Screening of films with (11-20) faces by surface energy

Search over 12 films with (11-20) faces. Target surface energy: 1.80 J/m² within 0.06 J/m². Each candidate is a separate PBEsol calculation in VASP 6.6.1.

Known mean nearest-neighbour distances from earlier calculations, listed by candidate:

```
candidate,crystal structure,film,mean nearest-neighbour distance (Å)
Cd2AsCl(11-20),P3m1,4.4 Å,2.526
CaHfO2F2(11-20),R3m,3.7 Å,2.041
MgHgTeSe(11-20),P3m1,4.4 Å,2.587
CdHg2Se3(11-20),P3m1,8.7 Å,2.592
InAgSe2(11-20),P3m1,6.4 Å,2.546
Al4GaSb2As3(11-20),R3m,8.3 Å,2.507
GaInN2(11-20),R-3m,7.8 Å,2.090
TiVCN(11-20),R3m,4.4 Å,1.988
Al2SbAs(11-20),R3m,12.6 Å,2.505
Mg4TeS3(11-20),P3m1,8.3 Å,2.432
AlGaO3(11-20),R-3,9.8 Å,1.853
AlGa2In2P5(11-20),R3m,4.0 Å,2.333
```

For films with (11-20) faces, earlier results link mean nearest-neighbour distance and surface energy. A larger mean nearest-neighbour distance mostly means a lower surface energy. The next candidate is chosen on that basis. The search starts with Mg4TeS3(11-20), which gives 0.43 J/m². The value is too low, so the search moves to a smaller mean nearest-neighbour distance. CaHfO2F2(11-20) has 2.041 Å, and its result is 0.72 J/m². That is too low. Next comes a crystal with a smaller mean nearest-neighbour distance: AlGaO3(11-20), at 1.853 Å. It gives 1.82 J/m². The target was 1.80 J/m². This crystal meets it. No further candidates are needed.